Mg2CdO3 (Immm): the biaxial strain in the (001) plane required for a specified density

To locate the biaxial strain in the (001) plane giving a density of 5.431 g/cm³ (within 0.020 g/cm³) for Mg2CdO3 (Immm), a series of optB88-vdW calculations was run in SIESTA. The grid of settings comprised -3, -1.5, 0, +1.5 and +3 % only.

The search began at +3 %, where the value was 4.982 g/cm³.

The result was too low. It is known that stretching a crystal usually lowers its density. The search therefore moved to 0 %, and this run gave 5.204 g/cm³.

A straight line through the last two runs reached the target at about -3.1 %. The nearest available setting was -3 %, which gave 5.428 g/cm³.

The result met the target of 5.431 g/cm³ within the tolerance, so no further runs were made.